Picking out a crystal with the right formation energy from crystals of space group P-31m

Which of these 8 crystals of space group P-31m has a formation energy of -0.716 eV/atom, to within 0.020 eV/atom? To find out, we calculate the formation energy for one candidate at a time, using PET-MAD-S 1.6 in UPET 0.3.1. Before we begin, it helps to look at the mean nearest-neighbour distance of each candidate. The values come from earlier calculations and are shown below.

| candidate | mean nearest-neighbour distance (Å) |
|---|---|
| Zr10AlGaSi6 | 2.747 |
| Cd2BiAsS6 | 2.508 |
| Zr10AlGaSn6 | 2.871 |
| NbMoN2 | 2.201 |
| Zr10AlGaPb6 | 2.897 |
| Zr10AlGaSb6 | 2.870 |
| Zr10ZnCdPb6 | 2.916 |
| Nb5MoN6 | 2.222 |

Earlier results for crystals of space group P-31m show that those with a larger mean nearest-neighbour distance mostly have a higher formation energy as well. We can use this to guide our choice among the candidates.

The first candidate is Zr10AlGaSi6. Its formation energy comes out as -0.794 eV/atom. Too low. So the next pick has a larger mean nearest-neighbour distance. Zr10AlGaSb6, with 2.870 Å, gives -0.840 eV/atom. This is further from the target than before, which the rule of thumb did not predict for Zr10AlGaSb6. Clearly, other things besides the mean nearest-neighbour distance play a part. We keep searching. Since the value is too low, a crystal with a larger mean nearest-neighbour distance is chosen next. This is Zr10AlGaPb6, with 2.897 Å, and it gives -0.496 eV/atom. The result is above the target. Moving to a smaller mean nearest-neighbour distance leads to Zr10AlGaSn6, whose mean nearest-neighbour distance is 2.871 Å. The calculation gives -0.706 eV/atom. Because this result is within the tolerance, this crystal is the one we were looking for.